Target: a lattice parameter a of 3.135 Å for AlIn2N3 (P-3m1), within 0.002 Å. Setting: pressure. Method: revPBE+D3(BJ) in CP2K. Runs can be done only at 0, 2, 4 and 8 GPa, and at no other settings.

First up is 8 GPa, giving 3.106 Å.

So far the result is too low, and pressure usually shortens the lattice parameters. That points to 2 GPa, and the run there gives 3.135 Å.

That falls within tolerance, which finishes the search in two runs.